### Finding the share of N replaced by B that gives Sr2N (R-3m) the density of states near the Fermi level we want

Here we're looking for the share of N replaced by B that gives Sr2N (R-3m) a density of states near the Fermi level of 0.32 states/eV per atom, within 0.02 states/eV per atom. The calculations are done with PBE+D3 in CP2K. We can only run it at 0, 8.33, 14.29 and 25 %, so those are the settings to pick from.

Starting at 25 %, we get 0.67 states/eV per atom. Here the first run already used the outermost setting and landed too high. With only one side left to try, we take 8.33 %, and the result is 0.45 states/eV per atom. Right direction, not enough. Next we try 0 %, further along, and get 0.33 states/eV per atom. This is close enough to 0.32 states/eV per atom, within the tolerance, so the search is done after three runs.